## Screening crystals of two elements for a prescribed band gap

Among 11 crystals of two elements, we seek one with a band gap of 6.608 eV within 0.200 eV. The band gap is calculated for one candidate at a time with PBE0@PBE in GPAW 26.7.0. Prior to these calculations, all structures had been relaxed using PBE.

The mean atomic mass of each candidate, already known, is listed below.

\begin{tabular}{lrr}
\hline
candidate & structure & mean atomic mass (u) \\
\hline
WSe3 & P4/ncc & 105 \\
WN2 & P6\_3/mmc & 71 \\
LiC & Immm & 9 \\
SiC7 & Amm2 & 14 \\
SiO2 & P6\_222 & 20 \\
MgTe & NiAs type & 76 \\
BiSb & R3m & 165 \\
ZrO2 & Pca2\_1 & 41 \\
SrO & rock salt & 52 \\
Li3Sb & P6\_3/mmc & 36 \\
InP & R-3m & 73 \\
\hline
\end{tabular}

Among crystals of two elements, previous calculations indicate that a higher mean atomic mass generally accompanies a smaller band gap, and the selection is made accordingly.

Calculation of the band gap of SiO2, the first candidate, gives 8.139 eV.

The value lies above the target. The next candidate, ZrO2, has a higher mean atomic mass of 41 u and gives 6.572 eV.

This identifies the crystal sought, and no further candidates need to be examined.